## Biaxial strain in the (0001) plane as a means of adjusting the density of MoSe2 (P6_3/mmc)

The question was at which biaxial strain in the (0001) plane the density of MoSe2 (P6_3/mmc) comes to 7.527 g/cm³, within 0.030 g/cm³. We answered it with LDA calculations in GPAW 26.7.0. Only the settings -2.4, -1.2, 0, +1.2 and +2.4 % can be computed.

The initial run at 0 % resulted in 7.260 g/cm³.

So far the result is too low. It is known that stretching a crystal usually lowers its density. The search therefore moves to -1.2 %. There the value is 7.391 g/cm³.

The last two runs define a straight line that meets the target at roughly -2.4 %. The nearest setting we could use was -2.4 %, and it gave 7.526 g/cm³.

This meets the tolerance. In total, the search required three runs.

The table below lists all runs described above in the order in which they were performed.

```
strain (%)  density (g/cm³)
0                     7.260
-1.2                  7.391
-2.4                  7.526
```